The maximum zone-centre phonon frequency without LO shift of AlB2N3 (Cm) should reach 1289 cm⁻¹, within 1 cm⁻¹. The strain along [001] under uniaxial stress needed for this is found from PBE calculations in VASP. Calculations are available only at the following settings: -1, 0, +1 and +2 %.

At +1 %, the first run yields 1279 cm⁻¹. Since the value is too low and its trend unknown, a second run is made at 0 %. It yields 1284 cm⁻¹. Drawing a straight line through the last two results puts the target near -1.0 %. At -1 %, the nearest setting, the value is 1289 cm⁻¹. With this value inside the tolerance, the search is complete after three runs.